The question here is what biaxial strain in the (001) plane brings the c-axis lattice thermal conductivity at 300 K of Ca2ZnN2 (I4/mmm) to 7.8 W/(m K), to within 0.2 W/(m K). Calculations with PET-MAD-S 1.6 in UPET 0.3.1 answer it. The runs are limited to the following settings: -0.8, 0, +0.8 and +1.6 %.

At 0 % the result is 10.0 W/(m K). The value is above the target, but one run says nothing about the slope. A second run at +0.8 % gives 9.1 W/(m K). A straight line through the last two runs reaches the target at about +1.96 %. The nearest available setting is +1.6 %, which gives 7.8 W/(m K). This one is inside the tolerance, and the search ends with three runs.